The aim of this search is to find the strain along [0001] under uniaxial stress at which the band gap of InAlN2 (P3m1) reaches 2.44 eV, within 0.02 eV. Each setting is checked by a calculation with PBE0@PBE in GPAW. Before these calculations, the crystal structures had been relaxed with a different method, PBEsol. No runs can be made between the listed settings, which are -1.5, 0, +1.5 and +3 %.

Starting at +3 %, the workflow obtains 2.12 eV.

With the starting setting at the edge of what is available and its result below the target, the search can only proceed in one direction. It moves to 0 %, where the calculation returns 2.39 eV.

The value approached the target but did not reach it, so the next run is made further along, at -1.5 %, giving 2.50 eV.

Because the results for the neighbouring settings -1.5 % and 0 % bracket the target of 2.44 eV without either lying within the tolerance, no setting is selected. The nearer one is 0 %, which gives 2.39 eV. A straight line through both results meets the target at approximately -0.7 %.